### Pressure as a route to a target volume per atom in LiInTl2Cl6 (P-3m1)

Which pressure gives LiInTl2Cl6 (P-3m1) a volume per atom of 25.15 Å³, within 0.30 Å³, is determined here by calculations with PET-OMat-S in UPET. Runs could be performed at 0, 2, 4 and 6 GPa and at no other settings.

Starting at 6 GPa, the value obtained is 22.46 Å³. The value so far was too low. Since pressure lowers the volume per atom, the next run moved to 4 GPa, which gave 23.60 Å³.

A straight line through the last two runs reaches the target at about 1.3 GPa. The nearest available setting is 2 GPa, which gives 25.27 Å³. That result is within the tolerance, and no further runs were needed.